The question is at which biaxial strain in the (001) plane the density of LuNi2Si2 (I4/mmm) reaches 8.190 g/cm³, within 0.010 g/cm³. Calculations with r2SCAN in VASP answer it. Calculations can be performed at -3, -2, -1 and 0 % and at no other setting.

The search starts at 0 %. The result is 8.102 g/cm³.

The current value is too low. It is known that stretching a crystal usually lowers its density. The next setting is chosen on that basis. The run uses -2 %. It gives 8.278 g/cm³.

A linear estimate from the last two runs gives about -1.0 %. The closest setting available is -1 %. The run there gives 8.193 g/cm³.

This value is within the tolerance around the target of 8.190 g/cm³. The search is complete after three runs.